We look for the share of Al replaced by Ga that gives SrAlSiH (P3m1) a volume per atom of 18.95 Å³, to within 0.01 Å³. Each run is a PET-OMat-S calculation in UPET. The choice of settings is fixed. Calculations can be done at 0, 25, 50, 75 and 100 %, and at no other values.

The search begins at 25 %, with a result of 19.06 Å³. Above target. To learn which way to move, a second run is made at 0 %. It gives 19.11 Å³.

Next comes a linear estimate. The last two runs point to about 80 %. At 75 %, the closest setting, the result is 18.98 Å³. Draw a straight line through the last two results. It hits the target at about 92 %. We run the nearest setting, 100 %, and get 18.95 Å³. Close enough. The target of 18.95 Å³ is reached, and the search ends after four runs.